We search 11 crystals of 5 elements for a density of 4.32 g/cm³, within 0.20 g/cm³, with one revTPSS calculation in VASP 6.6.1 per candidate. Each candidate's mean atomic mass, already known, is listed in the table.

\begin{tabular}{lrr}
\hline
candidate & structure & mean atomic mass (u) \\
\hline
Mg4ZrSi2SnN8 & P1 & 29.7 \\
Ti2PdPtSiGe & Pmm2 & 83.0 \\
Mg4HfSi2SnN8 & P1 & 35.2 \\
AlIn3SbAsP2 & Pm & 78.8 \\
Al3InSbAsP2 & Pm & 56.8 \\
AlGaIn4As5P & Cm & 80.1 \\
Mg2ZnCdS2O2 & Pm & 40.3 \\
Ti2PdPtSiGe & P-4m2 & 83.0 \\
Al2In2SbAs2P & Pmm2 & 73.3 \\
AlIn4SbAs5P & Cm & 84.5 \\
BaSrZnTeO6 & F-43m & 51.4 \\
\hline
\end{tabular}

The choice uses the trend found earlier for crystals of 5 elements: a higher mean atomic mass mostly comes with a higher density.

For the first candidate, BaSrZnTeO6, the density is 6.46 g/cm³. The value exceeds the target, so Mg4ZrSi2SnN8, with a lower mean atomic mass of 29.7 u, comes next and gives 3.98 g/cm³. A straight line through the last two results puts the target at a mean atomic mass of about 32.7 u. Of those left, Mg4HfSi2SnN8 (35.2 u) comes nearest and gives 4.73 g/cm³. Based on the results so far and the search rule, the wanted crystal should have a mean atomic mass between 29.7 u and 35.2 u, but none of the untried candidates falls in this range. The closest result was that of Mg4ZrSi2SnN8, 3.98 g/cm³.